Sifting through crystals of space group P-4m2 for a given minimum direct gap

Among 13 crystals of space group P-4m2, the aim is one with a minimum direct gap of 0.42 eV, give or take 0.09 eV. The minimum direct gap is calculated with LDA (VWN) in FLEUR for one candidate after another. The atoms sit where a prior relaxation with PBE placed them.

The mean atomic mass of every candidate is already known and is listed below.

| candidate | mean atomic mass (u) |
|---|---|
| Zn2SeS | 60.45 |
| LuTaO4 | 69.99 |
| MgZnTe2 | 86.22 |
| YTaO4 | 55.64 |
| ScTaO4 | 48.32 |
| ZnCdTe2 | 108.25 |
| AlInP2 | 50.94 |
| ZnCdSe2 | 83.93 |
| ZrHfO4 | 55.62 |
| GaAlP2 | 39.66 |
| GaAlAs2 | 61.64 |
| GaAlSb2 | 85.06 |
| CdZnS2 | 60.48 |

Among crystals of space group P-4m2, a higher mean atomic mass has mostly gone together with a smaller minimum direct gap in earlier results, and that pattern guides the search.

1. To begin, ScTaO4 is calculated. Its minimum direct gap is 2.80 eV.
2. Since the value is above the target, MgZnTe2 follows, its mean atomic mass of 86.22 u being higher. It returns 1.27 eV.
3. The last two points suggest, along a straight line, a mean atomic mass near 107.28 u. Among those left, ZnCdTe2 is closest at 108.25 u, and its result is 0.48 eV.

That matches the target of 0.42 eV, so this crystal is the one sought.